### Maximum zone-centre phonon frequency without LO shift of crystals of three elements and selection of a candidate

The aim is to identify which of 15 crystals of three elements has a maximum zone-centre phonon frequency without LO shift of 333.9 cm⁻¹, within 20.0 cm⁻¹. The maximum zone-centre phonon frequency without LO shift is calculated for one candidate at a time with PBEsol in VASP. The table below lists the volume per atom of the candidates, as determined in earlier calculations.

```
candidate	volume per atom (Å³)
ScInN2 (P-6m2)	13.9
In2TeO2 (I4/mmm)	17.4
LaGaO3 (cubic perovskite)	11.6
Na2OsBr6 (Fm-3m)	28.0
CaSnO3 (R-3)	13.4
CaSeO4 (F-43m)	16.8
Mg2BiCl (R3m)	26.3
SrHfO3 (I4/mcm)	13.4
MgZn4Te5 (I-4m2)	29.0
Li2HfO3 (C2/c)	9.8
Be4CdTe5 (I-4m2)	24.3
NaSrP (P4/nmm)	32.1
CeSO (half-Heusler)	18.1
ZrTa2C3 (Immm)	11.5
Zr3SiO8 (Cmmm)	11.4
```

Among crystals of three elements, a larger volume per atom has mostly been found together with a lower maximum zone-centre phonon frequency without LO shift in earlier results, and the search is guided accordingly. A first calculation for ScInN2 gave a maximum zone-centre phonon frequency without LO shift of 539.3 cm⁻¹. As the last result is too high, CeSO, with a larger volume per atom (18.1 Å³), was calculated next and gave 325.0 cm⁻¹. This is within the tolerance of the target, so this crystal is the one sought, and the search was ended after two runs.